Which of 11 films that contain titanium has a density of states near the Fermi level of 0.42 states/eV per atom, within 0.03 states/eV per atom? We calculate the density of states near the Fermi level of one candidate at a time with PBEsol in VASP.

Earlier calculations already give the mean nearest-neighbour distance of each candidate, listed below.

\begin{tabular}{lrrr}
\hline
candidate & crystal structure & film & mean nearest-neighbour distance (Å) \\
\hline
TiTaSi2(11-20) & P-6m2 & 4.4 Å & 2.550 \\
TiSi(100) & Cmmm & 10.9 Å & 2.610 \\
ZrHfTi2N4(100) & I4/mmm & 4.4 Å & 2.110 \\
Ti2TaMo3(010) & Cmmm & 9.2 Å & 2.667 \\
TiNiSiGe(100) & Pmn2\_1 & 7.7 Å & 2.405 \\
ZrTiN2(110) & P4/mmm & 11.0 Å & 2.146 \\
Ti2Rh2BiAs(110) & – & 8 Å, Bi at the surface & 2.501 \\
TiN(001) & rock salt & 10.5 Å & 2.060 \\
TiFe(110) & CsCl type & 4.1 Å & 2.365 \\
Ti2Al3Ga3(100) & – & 8 Å, Al at the surface & 2.661 \\
TiTaC2(10-10) & R-3m & 4.5 Å & 2.029 \\
\hline
\end{tabular}

For films that contain titanium, earlier results link the two properties: where the mean nearest-neighbour distance is larger, the density of states near the Fermi level is mostly higher too. That pattern steers the search. We begin with TiTaSi2(11-20), which gives 0.91 states/eV per atom. Since the value lies above the target, we choose ZrTiN2(110) for its smaller mean nearest-neighbour distance, 2.146 Å. Its result is 0.40 states/eV per atom. With that, the search finds its crystal and ends.